The search covers 9 crystals of space group Cm and looks for a mean nearest-neighbour distance of 2.193 Å, allowing 0.030 Å. Candidates are calculated singly with PET-OMat-S, using UPET.

Already known for every candidate, the mean atomic mass is given in the following table.

```
candidate      mean atomic mass (u)
AlGaIn2As2P2                   67.3
TaMo5N6                        62.1
AlIn6As5P2                     82.3
Tl5BiSb4                      171.8
Al2GaInSb4                     90.7
Cu2AuAsSeS3                    71.8
GaInAsN                        68.4
VMoSiGe3                       65.5
Ba4Y2ScSbSe10                  93.5
```

Since, among crystals of space group Cm, the mean nearest-neighbour distance has mostly been larger where the mean atomic mass is higher, the workflow takes this into account when choosing the next candidate. The first candidate is AlIn6As5P2, whose mean nearest-neighbour distance comes out as 2.574 Å. Since the result lies above the target, a crystal with a lower mean atomic mass is taken next: VMoSiGe3, at 65.5 u, which gives 2.640 Å. The result for VMoSiGe3 moved away from the target, against the rule of thumb, which shows that mean atomic mass is not all that matters. The search continues. Since the result lies above the target, a crystal with a lower mean atomic mass is taken next: TaMo5N6, at 62.1 u, which gives 2.178 Å. Since the result lies within the tolerance around the target of 2.193 Å, this crystal is the one sought, and the search is complete.